We searched for the strain along [001] under uniaxial stress that gave ScTaPb2O6 (Amm2) a band gap of 2.564 eV, within 0.006 eV. The calculations used WC in SIESTA. We could run the calculations at -1, -0.5, 0, +0.5 and +1 % and at no other settings.

The first run was at 0 %. It gave 2.604 eV. That was too high. One run did not show which way to go, so we tried -0.5 %. It gave 2.564 eV. This was within the tolerance. The search stopped.